Identifying, among crystals that contain selenium, a crystal with the required effective electron mass

Calculations with CP2K 2026.2, using rev-vdW-DF2, are performed candidate by candidate in order to find which of 11 crystals that contain selenium has an effective electron mass of 0.7 mₑ, within 0.1 mₑ. The calculations start from structures that had been relaxed with r2SCAN. For each candidate the band gap has been computed before, and the results are set out here.

```
candidate,structure,band gap (eV)
MgZnSeS,P3m1,1.77
TaCu3SeS3,R3m,1.82
ZnSiPbSe4,I-4,0.98
Zn6Cd6TeSe2S9,P31m,0.84
ZnSnPbSe4,I-4,0.60
Zn3Te2Se,P3m1,0.42
Ge3Sn2Te4Se,R3m,0.44
TaCu3Se3S,R3m,1.64
Zn6Cd6Te2SeS9,P31m,0.56
ZnGePbSe4,I-4,0.61
TaCu3Se4,P-43m,1.61
```

The choice is guided by earlier results for crystals that contain selenium, in which the effective electron mass is mostly larger where the band gap is larger.

For Zn6Cd6Te2SeS9, the first crystal calculated, the effective electron mass is 0.1 mₑ. The value lies below the target, and TaCu3Se4, whose band gap of 1.61 eV is larger, is tried next. The result is 1.1 mₑ. The next candidate, ZnSiPbSe4, has a smaller band gap, namely 0.98 eV, since the last result was too high. Its value is 0.7 mₑ. The target of 0.7 mₑ is matched to within the tolerance, and the search among the crystals stops here.